The question is which biaxial strain in the (110) plane brings the density of BaNiPdAs2 (I-4m2) to 7.30 g/cm³ within 0.01 g/cm³. I calculate this with PBEsol in VASP. I can give results for -1, -0.5, 0, +0.5 and +1 % only, since these are the settings at which runs are possible.

The run at 0 % comes first and gives 7.33 g/cm³. The last result was too high. Since stretching a crystal usually lowers its density, the target lies toward +1 %, and that run gave 7.27 g/cm³. A linear estimate gives about +0.50 %. The nearest setting to that is +0.5 %, where the result is 7.30 g/cm³. With this, the search is done. The result is within the tolerance, and it took three runs.